The task is set for VOF (R-3). At which biaxial strain in the (0001) plane does its mean nearest-neighbour distance come to 1.999 Å, within 0.002 Å? Calculations with MACE-MPA-0+D3(BJ) in MACE are used to answer this. Only the settings -1.6, -0.8, 0, +0.8 and +1.6 % are available for runs.

A first run at -1.6 % gives 1.973 Å.

0 % is chosen next. The reason is that the current value is too low and stretching a crystal usually moves its atoms apart. The run at 0 % gives 1.989 Å.

A straight line through the last two results points to about +1.00 %. The closest available setting, +0.8 %, gives 1.998 Å.

This lies within the tolerance of the target. The search is finished after three runs.